This section determines the biaxial strain in the (001) plane at which TaNbO5 (Pm) has a density of 6.035 g/cm³, to within 0.010 g/cm³, using PET-OMAD-S calculations in UPET 0.3.1. I could run the calculations only at the following settings: -1.6, -0.8, 0, +0.8 and +1.6 %.

At 0 %, the first calculation yielded 6.096 g/cm³. It is known that stretching a crystal usually lowers its density. Because the current value was too high, this pointed to +0.8 % as the next setting, and the run there gave 6.031 g/cm³. The result meets the target of 6.035 g/cm³ within the tolerance, which ended the search after two runs.